**Searching crystals of space group P-6m2 that contain tin for a given density of states near the Fermi level**

Which of 8 crystals of space group P-6m2 that contain tin has a density of states near the Fermi level of 0.27 states/eV per atom, within 0.02 states/eV per atom? We calculate the density of states near the Fermi level with revTPSS in VASP, one candidate at a time. The geometries rest on PBEsol, with which we relax each crystal before the calculations reported here. Each candidate comes with a known mean atomic mass, listed here.

```
candidate	mean atomic mass (u)
AgAu4Sn	169.08
Ti3Fe3Sn2	68.57
Cr3Fe3Sn2	70.12
Fe3Ni3Sn2	72.63
Ag3Au3Sn2	143.99
Mn3Fe3Sn2	71.22
Cu3Au3Sn2	127.37
Cr4AlSnC2	47.21
```

The choice of the next candidate follows a trend seen in earlier results for crystals of space group P-6m2 that contain tin: a higher mean atomic mass mostly comes with a lower density of states near the Fermi level.

We begin with Mn3Fe3Sn2, which gives 0.76 states/eV per atom. Too high a value calls for a higher mean atomic mass. With 143.99 u, Ag3Au3Sn2 fits, and its calculation yields 0.26 states/eV per atom. This crystal matches the target 0.27 states/eV per atom and ends the search after two runs.